# Search over strain along [001] under uniaxial stress for a chosen volume per atom of AlB2AsP2 (I-4m2)

The task is to find the strain along [001] under uniaxial stress at which AlB2AsP2 (I-4m2) has a volume per atom of 14.94 Å³, to within 0.01 Å³. I use PET-OMAD-S in UPET for the runs. Only the following settings can be used for a run: 0, +0.5, +1 and +1.5 %.

At +1.5 %, the first calculation yields 15.04 Å³. So far the result has been too high. Stretching a crystal usually gives it more volume, which is why I chose +0.5 % for the next run. The result was 14.97 Å³. From the last two runs, a linear estimate gives roughly +0.07 %. I use 0 %, as close as the settings allow, and get 14.95 Å³. With 14.95 Å³ at 0 %, the target of 14.94 Å³ is reached within tolerance after three runs.